# Tuning the minimum direct gap of Cu2HgSiS4 (I-42m) by pressure

Using PBEsol in GPAW 26.7.0, we search for the pressure at which Cu2HgSiS4 (I-42m) has a minimum direct gap of 0.58 eV, to within 0.01 eV. Calculations are available only at 0, 2, 4, 6 and 8 GPa.

We begin at 0 GPa, which gives 0.51 eV. Because the first run, at the end of the range, produced a value below the target, the search continued on the only side left. The run at 2 GPa gave 0.58 eV. This value falls within the tolerance, and no further runs are needed.